**Screening crystals of three elements by effective hole mass: a guide for beginners**

Our question is which of 13 crystals of three elements has an effective hole mass of 0.360 mₑ, allowing a tolerance of 0.080 mₑ. We calculate the effective hole mass with rev-vdW-DF2 in Quantum ESPRESSO, one candidate after another. Earlier calculations have already provided the band gap for every candidate, as shown in the table below.

| candidate | structure | band gap (eV) |
|---|---|---|
| SrSnF4 | P4/nmm | 3.534 |
| CdPb2Br6 | P3m1 | 2.202 |
| Sn3Se2S4 | P3m1 | 0.703 |
| BaSnO2 | P4/nmm | 1.688 |
| CoBr2Cl | Cmcm | 0.677 |
| MgGe2O3 | P4mm | 1.098 |
| WMoTe4 | Cc | 0.811 |
| Zr3HfS8 | R-3m | 0.680 |
| LiPO3 | R3m | 3.072 |
| WMo3S8 | Imm2 | 0.858 |
| PtAsF | P3m1 | 0.466 |
| TiPt2S6 | P-31m | 0.602 |
| Ge4Se3S | Pmc2_1 | 0.767 |

Earlier results for crystals of three elements show that those with a larger band gap mostly have a larger effective hole mass as well, and we can use this to guide our choice. Our first choice is Sn3Se2S4. Its effective hole mass turns out to be 0.648 mₑ. Since the result is too high, the next candidate should have a smaller band gap. PtAsF, at 0.466 eV, gives 0.375 mₑ. Since this result falls within the tolerance, we have found the crystal that matches 0.360 mₑ, after two runs.